Finding the strain along [1-100] under uniaxial stress at which GaInSeS (P-6m2) has the desired band gap

Calculations with PBE+D3(BJ), run in VASP 6.6.1, are used to find the strain along [1-100] under uniaxial stress that gives GaInSeS (P-6m2) a band gap of 0.779 eV within 0.009 eV. The runs are restricted to the settings -3, -2, -1 and 0 %. Intermediate values cannot be computed.

The search begins at 0 %, with a result of 0.598 eV.

Since the first run was made at an extreme setting and returned a value that was too low, the search can continue in one direction only. The next run used -2 % and gave 0.726 eV.

Drawing a straight line through the last two results places the target at about -2.8 %. The run is made at -3 %, the nearest setting, and gives 0.777 eV.

This value meets the tolerance, and no further runs are needed.